**A survey of single layers in pursuit of a target ionisation energy**

One at a time, 10 single layers are examined with PBE in VASP to find a crystal whose ionisation energy comes to 6.38 eV, within 0.05 eV. Before these calculations, the structures were relaxed with a different method, PBEsol. Earlier calculations provide the band gap of each candidate, as listed below.

| candidate | band gap (eV) |
|---|---|
| GeSnSb4Te2Se6 | 0.410 |
| GeSnSb4Se8 | 0.326 |
| AlPS4 | 2.131 |
| InS | 1.968 |
| Zr8TeSe3S12 | 0.495 |
| GaInS2 | 2.140 |
| BiSbTeS2 | 1.194 |
| InSe | 1.746 |
| Hf3SeS5 | 1.064 |
| Sb2Se3 | 0.543 |

For single layers, earlier work suggests a general tendency: where the band gap is larger, the ionisation energy is mostly higher as well. The search makes use of this.

For BiSbTeS2, the first crystal examined, the result is 5.98 eV. Since the value is too low, the next candidate should have a larger band gap. InS, with 1.968 eV, gives 6.38 eV. That matches the target of 6.38 eV, so this crystal is the one being looked for.